## Pressure needed for a given volume per atom in HfO2 (Pnma)

This search varies the pressure for HfO2 (Pnma). The target is a volume per atom of 9.83 Å³, give or take 0.01 Å³. The calculations use PBE in VASP 6.6.1. The runs are limited to 0, 1.5, 3 and 4.5 GPa.

The search begins with a run at 0 GPa, which gives 10.03 Å³. The value so far is too high. We know that pressure lowers the volume per atom. This points to 3 GPa as the next setting. It gives 9.90 Å³. A straight line through the two latest points suggests 4.6 GPa. Running at 4.5 GPa, as close as the settings allow, gives 9.84 Å³. This is close enough to the target of 9.83 Å³. The search is complete.